## A crystal with a prescribed band gap from among crystals with the zinc-blende structure

Among 11 crystals with the zinc-blende structure, I looked for one with a band gap of 0.4 eV within 0.1 eV, calculating the band gap with r2SCAN in VASP for one candidate at a time. For the geometries, I used structures relaxed beforehand with a different method, PBEsol. The candidates and their known mean atomic masses are shown in the table below.

| candidate | mean atomic mass (u) |
|---|---|
| NiGe | 65.66 |
| AlAs | 50.95 |
| GeSn | 95.67 |
| BP | 20.89 |
| AlP | 28.98 |
| HfN | 96.25 |
| GaBi | 139.35 |
| GdO | 86.62 |
| MgO | 20.15 |
| GaP | 50.35 |
| GaN | 41.87 |

For crystals with the zinc-blende structure, previous results indicate that the band gap is mostly smaller when the mean atomic mass is higher. This guided my selection. My first calculation was for GeSn, giving 0.0 eV. The value falls short of the target. I therefore chose a candidate with a lower mean atomic mass, namely GdO (86.62 u), and obtained 0.4 eV. This crystal is therefore the one I was looking for.